For Cd2SeS (P3m1), find the share of S replaced by Te that gives a lattice parameter a of 4.26 Å, to within 0.01 Å. You compute each setting with Stillinger-Weber in LAMMPS. Only the settings 0, 25, 50, 75 and 100 % are available for runs.

Run one uses 100 % and returns 4.42 Å. The first value is too high, and the setting behind it already lies at the edge of the range. The remaining candidates all lie on one side, and 75 % comes next. It yields 4.37 Å.

A straight line through the last two runs reaches the target at about 20 %. The nearest available setting is 25 %, which gives 4.26 Å. The value is within the tolerance, and the search ends after three runs.